**Choosing the biaxial strain in the (0001) plane that gives In2AsP (R3m) its target volume per atom**

Find the biaxial strain in the (0001) plane that brings the volume per atom of In2AsP (R3m) to 26.899 Å³ within 0.070 Å³. Calculations use GFN1-xTB in tblite. Only -2.4, -1.2, 0, +1.2 and +2.4 % may be used as settings for the runs.

A first calculation at 0 % yields 27.239 Å³. At present the value is too high. It is known that stretching a crystal usually gives it more volume, so the search moves to −2.4 %. This gives 26.509 Å³.

A straight line through the two latest results meets the target near −1.1 %, so the next run is at −1.2 %: 26.873 Å³. This is within the tolerance of the target, so the search ends here.

All the runs mentioned so far are given in the table below, in the order of calculation.

```
strain (%)  volume per atom (Å³)
0                         27.239
−2.4                      26.509
−1.2                      26.873
```